The mean nearest-neighbour distance of Sr2ZrHfO6 (P4/mmm) should come to 2.1940 Å, within 0.0040 Å. I search over the pressure, with PET-OMat-S+D3(BJ) in UPET. I can only run the calculation at 0, 5, 10 and 20 GPa.

I start at 0 GPa. It gives 2.2328 Å.

The value so far is too high. Since pressure usually brings the atoms closer together, I moved to 10 GPa, which gave 2.1929 Å.

That is within the tolerance, so I stop here.

By interpolation, I estimate 2.1940 Å at about 9.72 GPa.